Exercise: at which share of Ga replaced by Al does the lattice parameter c of Ga4SbAs2P (Cm) reach 7.075 Å, within 0.009 Å? We answer this with GFN1-xTB calculations in tblite 0.8.0. Consider only 0, 25, 50 and 75 %, since runs at any other setting are not possible here.

Start with 75 %. The result is 6.972 Å.

The first value is too low, and it was obtained at an end of the range. Only one direction is left. Setting 25 % gives 7.071 Å. The value is accepted. In total, two runs were made.